### Finding the share of P replaced by N that gives Al2AsP (P3m1) a chosen volume per atom

We want to find the share of P replaced by N at which Al2AsP (P3m1) has a volume per atom of 18.242 Å³, with a tolerance of 0.400 Å³. To do this, we run LDA calculations in CP2K at several settings. Keep in mind that the search is limited to the settings 0, 33.3, 66.7 and 100 %, because runs can only be carried out at these.

At 33.3 %, the starting point, the calculation yields 18.940 Å³. This is too high, and a single run does not tell us which way to go. So we make a second run, at 66.7 %, which gives 17.052 Å³. We were not able to reach the target within the tolerance. It lies between the results for 33.3 % and 66.7 %, two neighbouring settings, and no setting exists between them. The best we can report is 33.3 %, with 18.940 Å³. A linear estimate places the target of 18.242 Å³ at about 46 %.